Crystals of space group R-3m: screening for a target volume per atom

Among 14 crystals of space group R-3m, we look for a volume per atom of 6.885 Å³ within 0.800 Å³, running LDA calculations in GPAW for one candidate at a time.

We already know the mean atomic mass of all candidates, as the following table shows.

| candidate | mean atomic mass (u) |
|---|---|
| B4C | 11.05 |
| Sb2TeSe2 | 105.81 |
| TaSe2 | 112.96 |
| Pb2SO | 115.61 |
| NiO2 | 30.23 |
| NaCoO2 | 28.48 |
| GeC | 42.32 |
| AlRu | 64.03 |
| YTlTe2 | 137.12 |
| PtGe | 133.86 |
| ZrHfC2 | 73.43 |
| GeSn | 95.67 |
| NaTiSe2 | 57.20 |
| AlPt | 111.03 |

The search relies on earlier results for crystals of space group R-3m, in which a higher mean atomic mass mostly comes with a larger volume per atom.

For Sb2TeSe2, the first candidate, we get 26.846 Å³. We are above the target and move to a lower mean atomic mass: B4C, at 11.05 u, yields 7.147 Å³. This crystal meets the criterion, and the search closes.